At which biaxial strain in the (0001) plane does the volume per atom of Zn5Hg2SeS6 (R3m) reach 21.988 Å³, to within 0.030 Å³? Calculations with MACE-MPA-0 in MACE answer this. The available settings are -2.25, -1.5, -0.75 and 0 %, and no others.

The search begins at 0 %, which gives 22.439 Å³.

So far the result is too high. It is known that stretching a crystal usually gives it more volume. The search therefore moves to -1.5 %, which gives 21.993 Å³. This is close enough, and the search ends.